### Searching crystals that contain zinc for a wanted formation energy

Using LDA in CP2K, we calculate the formation energy of 10 crystals that contain zinc one by one until we find a formation energy of -2.05 eV/atom within 0.07 eV/atom.

The mean atomic mass is already known for every candidate and is listed below.

```
candidate       structure  mean atomic mass (u)
CaZnGeBi2           P-6m2                   119
Zn5HgS6              P3m1                    60
MgZn3O4               R3m                    36
Zn3Cd2Se5             R3m                    82
Mg3ZnO4              P4mm                    25
ZnHg3Te2Se2            Pm                   135
Zn3CdS4              P4mm                    55
ZnSiPbS4              R3m                    61
ZnSnSb2             I-42d                   107
Zn3Al3SbAs2Se3         Cm                    65
```

For crystals that contain zinc, earlier results suggest a simple rule: a higher mean atomic mass usually means a higher formation energy. We let this rule steer the search. We start with ZnHg3Te2Se2 and obtain -0.22 eV/atom. The value exceeds the target. Next is MgZn3O4, with a lower mean atomic mass, namely 36 u. The calculation gives -1.91 eV/atom. From the last two results, a linear estimate gives a mean atomic mass of about 28 u. Among the crystals not yet calculated, Mg3ZnO4 is closest with 25 u. Its result is -2.04 eV/atom. That makes it the crystal we set out to find.